I am searching for the share of Al replaced by In that brings the band gap of Al3GaO6 (Cm) to 1.078 eV, within 0.100 eV. Each run is a PBE calculation in Quantum ESPRESSO. For this, I am restricted to runs at 0, 33.3, 66.7 and 100 %.

Starting at 0 %, I get 3.551 eV.

My starting point was already at the end of the range, and the result there was too high. That leaves only one direction to go, so the next run was 33.3 %, which gave 2.179 eV.

The linear estimate from the last two runs is about 60 %. I used 66.7 %, the closest setting, and got 1.383 eV.

The last step went the right way but not far enough, so I went further, to 100 %. It gives 1.039 eV.

Good enough: the result is within tolerance, and I made four runs in total.

I list every run so far below, in the order in which it was made.

| share replaced (%) | band gap (eV) |
|---|---|
| 0 | 3.551 |
| 33.3 | 2.179 |
| 66.7 | 1.383 |
| 100 | 1.039 |